For AlF3 (ReO3 type), the strain along [001] under uniaxial stress is sought at which the mean nearest-neighbour distance comes to 1.8289 Å within 0.0010 Å. The runs use PET-OMat-S in UPET. Calculations are available only at the following settings: -1.5, 0, +1.5 and +3 %.

The search begins at +1.5 %, with a result of 1.8238 Å.

The value so far is too low. Since stretching a crystal usually moves its atoms apart, the next run uses +3 %, which gives 1.8288 Å.

The value falls inside the tolerance around the target, 1.8289 Å, and the search ends.